## Finding the biaxial strain in the (0001) plane at which SiP2O7 (P6_3/m) has the desired minimum direct gap

The aim is to find the biaxial strain in the (0001) plane at which the minimum direct gap of SiP2O7 (P6_3/m) comes to 5.915 eV, within 0.010 eV. Calculations with PBEsol in VASP 6.6.1 are used for this. The available settings are limited to -1, 0, +1 and +2 %, and no runs can be made at other values.

The search begins at 0 %, with a result of 6.000 eV. As the value is above the target and one run cannot show the direction, the next run is at +2 %. The result is 5.828 eV. From a straight line through the last two points, about +1.0 % is expected to meet the target. The nearest setting is +1 %, and it gives 5.920 eV. This is within the tolerance, and the search ends here.